# Finding a wanted formation energy among crystals of space group I-4

Among 13 crystals of space group I-4, one with a formation energy of −0.95 eV/atom is sought. The tolerance is 0.05 eV/atom. Candidates are calculated one after the other with PW91 in SIESTA. The mean atomic mass needs no calculation here. The known values are listed below.

| candidate | mean atomic mass (u) |
|---|---|
| AlIn2SbN4 | 54.30 |
| ZnGa2Se4 | 74.39 |
| AlIn4P5 | 64.11 |
| Ga2CdSe4 | 81.11 |
| AlGaIn2N4 | 47.80 |
| Si5GeN8 | 23.22 |
| Ga2HgSe4 | 93.70 |
| Ag2ReTcO8 | 52.25 |
| Cu2ZnSnSe4 | 78.38 |
| LiMnPO4 | 22.41 |
| CaGa2Se4 | 70.77 |
| AlIn4Sb5 | 109.51 |
| AlIn4As5 | 86.09 |

The candidates are crystals of space group I-4. For such crystals of space group I-4, earlier results link a higher mean atomic mass with a higher formation energy in most cases. The choice relies on this link. The search starts with AlIn4As5. The result is −0.32 eV/atom. This lies above the target. The search moves to a lower mean atomic mass. The candidate is AlIn2SbN4 (54.30 u), and it gives −0.15 eV/atom. For AlIn2SbN4, the value went the wrong way. The rule of thumb failed here. The mean atomic mass alone does not decide. The search continues. With the value too high, LiMnPO4 is tried next for its lower mean atomic mass of 22.41 u. Result: −2.18 eV/atom. The last two results suggest, on a straight line, a mean atomic mass of about 41.73 u. The nearest candidate still open is AlGaIn2N4 (47.80 u). Its result is −0.58 eV/atom. That is too high. The next candidate has a lower mean atomic mass. It is Si5GeN8, with a mean atomic mass of 23.22 u. It gives −0.95 eV/atom. This crystal is the one sought. The search ends.